The aim is to find, among 11 crystals of space group Pmn2_1, one with a density of 4.31 g/cm³, give or take 0.30 g/cm³. Candidates are calculated one by one with r2SCAN in VASP. For every candidate, the mean atomic mass is known in advance, as the table shows.

```
candidate  mean atomic mass (u)
GaBPN                        31
MgCd2S3                      58
LaLu2ScS6                    73
IrGeP                        99
AlBP2                        25
In2SeS                       85
Cu3PSe4                      67
Pt2SiSn                     134
CrHO2                        21
ZrHfSi2                      81
Cu2HgSiO4                    52
```

For crystals of space group Pmn2_1, earlier data suggest the mean atomic mass and the density mostly rise together: a higher mean atomic mass usually means a higher density. This steers the search. Candidate one is Cu3PSe4, and it gives 5.47 g/cm³. The result is above the target. Moving to a lower mean atomic mass, we try Cu2HgSiO4 (52 u), which gives 7.26 g/cm³. The value for Cu2HgSiO4 drifted away from the target despite its mean atomic mass. So mean atomic mass is not all that matters, and the search carries on. Since the last value exceeds the target, a candidate with a lower mean atomic mass is chosen. CrHO2 (21 u) gives 4.51 g/cm³. That is a match, which ends the search after three runs.